Finding the pressure that gives NiCu (WC type) a chosen Fermi velocity

Using LDA (VWN) in FLEUR, we look for the pressure at which NiCu (WC type) reaches a Fermi velocity of 3.34 ×10⁵ m/s, allowing a deviation of 0.01 ×10⁵ m/s. The geometries entering these calculations come from an earlier relaxation with PBE. We cannot choose the setting freely, because runs are possible only at 0, 2.5, 5 and 7.5 GPa.

The search begins at 0 GPa, where the value is 3.28 ×10⁵ m/s. Since the first run, made at the end of the range, gave a value that was too low, every setting that could raise it lies on the same side. We take 5 GPa next and find 3.39 ×10⁵ m/s. From a straight line through the two latest points, the target should lie near 2.7 GPa. The closest setting available, 2.5 GPa, yields 3.34 ×10⁵ m/s. This is within the tolerance of the target, so the search ends here.